Finding the strain along [001] under uniaxial stress that gives La2TaNbO8 (P2) the volume per atom we want

Suppose we want the volume per atom of La2TaNbO8 (P2) to be 13.831 Å³, give or take 0.004 Å³. What strain along [001] under uniaxial stress is needed? Calculations with MACE-MPA-0+D3(BJ), using MACE, will tell us. Only the following settings are available for the runs: -1, -0.5, 0, +0.5 and +1 %.

We begin at 0 %, which gives 13.810 Å³.
At the moment the value is too low. It helps to recall that stretching a crystal usually gives it more volume. Following this, we choose +1 %, and the result is 13.851 Å³.
Using a linear estimate based on the last two runs, the target should lie at about +0.51 %. We try +0.5 %, the nearest available setting, which gives 13.830 Å³.
This is near enough to 13.831 Å³, so we stop after three runs.